## Candidates among crystals that contain sulfur for a chosen density

Among 11 crystals that contain sulfur, one with a density of 1.9 g/cm³ (tolerance 0.1 g/cm³) is sought. The density is calculated candidate by candidate using PBEsol+D3(BJ) in the unnamed plane-wave code. The candidates are listed below with their mean atomic mass, which is already known.

```
candidate            mean atomic mass (u)
ZnS (zinc blende)                    48.7
MoS2 (P-3m1)                         53.4
PbS (R3m)                           119.6
HfS2 (CdI2 type)                     80.9
MoS2 (R3m)                           53.4
Na2S (antifluorite)                  26.0
HgS (rock salt)                     116.3
MoS2 (P6_3/mmc)                      53.4
ZrS (rock salt)                      61.6
PbS (rock salt)                     119.6
Ga4SeS3 (P3m1)                       56.8
```

For crystals that contain sulfur, previous results suggest that the density is mostly higher when the mean atomic mass is higher, and the candidates are chosen with this in mind.

The first candidate is MoS2 (P-3m1), with a density of 5.6 g/cm³. As the result is too high, the search moves to a lower mean atomic mass, choosing Na2S (26.0 u). This gives 2.0 g/cm³. This crystal is therefore the one that was looked for, and no further candidates need checking.